Controlling the volume per atom of ScGeSbTe4 (R3m) through the biaxial strain in the (0001) plane

The question addressed here was at which biaxial strain in the (0001) plane the volume per atom of ScGeSbTe4 (R3m) would equal 31.7 Å³ to within 0.1 Å³. It was answered with rVV10 calculations in the unnamed code. The grid of settings comprised -2, -1, 0, +1 and +2 % only.

At 0 %, the initial calculation yielded 31.4 Å³.

The run so far had given a value that was too low. The next setting, +1 %, was taken on the side indicated because stretching a crystal usually gives it more volume. It yielded 31.7 Å³.

The search was thus concluded at +1 %, with a value of 31.7 Å³ after two runs.